Problem: at which biaxial strain in the (001) plane does the mean nearest-neighbour distance of Y2Re4SiGeC2 (Amm2) reach 2.222 Å, within 0.001 Å? Calculations with PBE in GPAW answer this. Runs can be done only at 0, +0.8, +1.6 and +2.4 %.

Starting at 0 %, the result is 2.212 Å.

Known from physics: stretching a crystal usually moves its atoms apart. With the current value too low, the search moves to +0.8 % and obtains 2.217 Å.

By a linear estimate from the last two runs, the target lies near +1.60 %. The closest setting available, +1.6 %, gives 2.222 Å.

That result is close enough to the target of 2.222 Å, and the search stops after three runs.

Below is a summary of all runs, kept in the order in which they were performed.

```
strain (%)  mean nearest-neighbour distance (Å)
0                                         2.212
0.8                                       2.217
1.6                                       2.222
```